For LaYAl2O6 (I-42m), the strain along [100] under uniaxial stress is varied until the effective hole mass equals 1.075 mₑ within 0.006 mₑ. All runs use PBE in SIESTA. Relaxation of the structures was done earlier, with PBEsol, a different method. Runs are restricted to the settings -3.6, -2.4, -1.2 and 0 %.

At -3.6 %, the first result is 0.962 mₑ. An extreme setting was used first and produced a result below the target. Only one side of the range is left to search. -2.4 % gave 0.965 mₑ. The last step went the right way, but not far enough. Further on, 0 % gives 1.074 mₑ. With this, the target of 1.075 mₑ is matched within the tolerance. The search ends here.